# Finding the strain along [010] under uniaxial stress that gives FeCoNi2B2 (Fmm2) a chosen net spin moment per atom

Using RPBE in SIESTA 5.4.2, we look for the strain along [010] under uniaxial stress that brings the net spin moment per atom of FeCoNi2B2 (Fmm2) to 0.50 μB, with a tolerance of 0.01 μB. All calculations start from crystal structures relaxed with PBEsol. The available settings are limited to -2.4, -1.2, 0, +1.2 and +2.4 %.

We start at +1.2 % and get 0.54 μB.

Too high so far. To see which way the value moves, we make a second run at −1.2 %, which gives 0.50 μB. This is close enough to the target, and no further runs are needed.